# Dependence of the strain normal to the plane of Ti2BrN2Cl (Pmm2) on the biaxial strain in the (001) plane

Which biaxial strain in the (001) plane brings the strain normal to the plane of Ti2BrN2Cl (Pmm2) to 1.3 %, within 0.1 %, was established by successive PBE+D3(BJ) calculations with GPAW 26.7.0. Only the settings -1.5, -0.75, +0.75 and +1.5 % can be examined, as the runs are restricted to these values.

The first calculation, at -0.75 %, gives 0.6 %. It is known that a crystal that is stretched in a plane usually gets thinner across it. As the result so far was too low, the search continued with -1.5 %, yielding 1.3 %. This is close enough to the target of 1.3 %, and the search ended after two runs.